The task is to pick out, from 13 oxygen interstitials, one with a defect formation energy of 6.280 eV within 0.200 eV. The candidates are calculated singly with PET-OMat-S in UPET 0.3.1. Earlier calculations already give the maximum shift of a host atom of each candidate, listed below.

```
candidate  crystal structure                                                                   defect  max. shift of a host atom (Å)
ZnO              zinc blende                                         O interstitial, cell of 33 atoms                           0.71
La2O3                   Ia-3                                         O interstitial, cell of 41 atoms                           1.23
RuO2                P4_2/mnm                                         O interstitial, cell of 25 atoms                           0.69
Ti2O               CdI2 type                                         O interstitial, cell of 28 atoms                           0.09
SiO2                P4_2/mnm                                         O interstitial, cell of 25 atoms                           0.57
Hf6O                   P-31c                                         O interstitial, cell of 43 atoms                           0.02
Zr4O                     R-3                                         O interstitial, cell of 31 atoms                           0.04
SnO2                P4_2/mnm                                         O interstitial, cell of 25 atoms                           0.73
Cu2O                   Pn-3m                                         O interstitial, cell of 25 atoms                           0.40
GeO2                P4_2/mnm  O interstitial, −2% biaxial strain in the (001) plane, cell of 25 atoms                           0.59
Ta2O5                   C2/c                                         O interstitial, cell of 29 atoms                           0.73
CuO                 P4_2/mmc                                         O interstitial, cell of 33 atoms                           0.69
CdO                rock salt                                         O interstitial, cell of 33 atoms                           0.71
```

Previous calculations on oxygen interstitials show a pattern: where the maximum shift of a host atom is larger, the defect formation energy is mostly higher as well. This steers our choice.

Starting with the O interstitial in CdO, we get a defect formation energy of 3.495 eV. The value is too low, so we went for the O interstitial in La2O3, which has a larger maximum shift of a host atom of 1.23 Å. It gives 6.249 eV. So this is the crystal we were looking for, and the search ends after two runs.